This part looks for the biaxial strain in the (001) plane that gives Ge2CO6 (C2) an in-plane stress of 1.265 GPa, within 0.200 GPa. All runs use PBEsol in VASP. We can only run the calculation at -1.6, -0.8, +0.8 and +1.6 %.

To begin with, we calculate at -1.6 % and get -1.810 GPa.
The value so far is too low. Since more stretching needs more tensile stress, the next setting to try is +0.8 %, which gave 0.897 GPa.
We are getting closer but have not reached the target yet, so we continue to +1.6 %, which gives 1.809 GPa.
No available setting meets the target. The neighbouring settings +0.8 % and +1.6 % bracket 1.265 GPa, yet both miss the tolerance. Of the two, +0.8 % comes closest at 0.897 GPa, and linear interpolation puts the target at about +1.12 %.